The question here is which of 10 crystals of space group P3m1 has a maximum zone-centre phonon frequency without LO shift of 608.2 cm⁻¹, within 10.0 cm⁻¹. The maximum zone-centre phonon frequency without LO shift was calculated with SevenNet-l3i5 in SevenNet, for one candidate at a time. Below, the candidates are listed together with their bulk modulus from earlier calculations.

| candidate | bulk modulus (GPa) |
|---|---|
| CrW7N8 | 214.3 |
| ZrNbCN | 280.0 |
| MgCd2Hg3S6 | 50.0 |
| SrMg2CO | 62.1 |
| AlCo2Ag2Sb | 90.4 |
| Al3NiCu | 126.3 |
| AlCo2Ag2Bi | 72.6 |
| Hg3SeS2 | 46.5 |
| Mg2HgTe2Se | 35.4 |
| Zn4Te3Se | 46.3 |

For crystals of space group P3m1, earlier results indicate that the maximum zone-centre phonon frequency without LO shift is mostly higher where the bulk modulus is higher. The choice of candidates follows this trend.

1. A first calculation for Mg2HgTe2Se gives 266.8 cm⁻¹.
2. Too low a value calls for a higher bulk modulus. The next candidate is CrW7N8, at 214.3 GPa, and it gives 604.8 cm⁻¹.

This crystal is the one we were looking for, and the search ends here.